The task: find one of 12 crystals of four elements whose Debye temperature is 264.3 K, within 10.0 K. We calculate candidates one by one with SevenNet-l3i5 in SevenNet 0.13.0.

The mean atomic mass needs no new calculation. The table shows it for each candidate.

```
candidate            mean atomic mass (u)
ScGaInN3 (P3m1)                     45.25
Mg3Pb3Se2S4 (Cm)                    81.72
Zr3Al3Ag2Pd (P-62m)                 75.20
W3Ge2SnO15 (Cm)                     50.26
HfCoNiSi2 (I-4m2)                   70.46
YSc2In2N5 (Cmmm)                    47.85
MnFe3Co4P4 (Pm)                     48.51
Sr3FeWO7 (I4mm)                     51.21
Ga2In2SbN3 (P1)                     66.61
KLaZr2O6 (Pmm2)                     45.64
SiGe3N4O2 (P1)                      33.40
ZnHg4Te4Se (I-4)                   145.71
```

Earlier data on crystals of four elements show a trend. Those with a higher mean atomic mass mostly have a lower Debye temperature. We let this trend guide the search.

The search begins with Sr3FeWO7, at a Debye temperature of 418.8 K.

Too high. Mg3Pb3Se2S4 has a higher mean atomic mass, 81.72 u. Its result is 238.0 K.

Fit a straight line to the last two results. The target sits at a mean atomic mass of about 77.28 u. Zr3Al3Ag2Pd, with 75.20 u, is the best match left and yields 257.8 K.

That matches the target of 264.3 K, and we stop here after three runs.